The task: find the share of Ga replaced by Al at which the lattice parameter a of GaInCu2O4 (P-3m1) comes to 3.1551 Å, within 0.0040 Å. The runs use PBE in Quantum ESPRESSO 7.5. Only a limited set of settings is available. It consists of 0, 33.3, 66.7 and 100 %.

The first run, at 100 %, gives 3.1051 Å.

The first run used the setting at one end of the range. Its result was too low. Only settings on one side remain, so 33.3 % comes next. It gives 3.1549 Å.

Close enough. The target of 3.1551 Å is reached, and the search ends after two runs.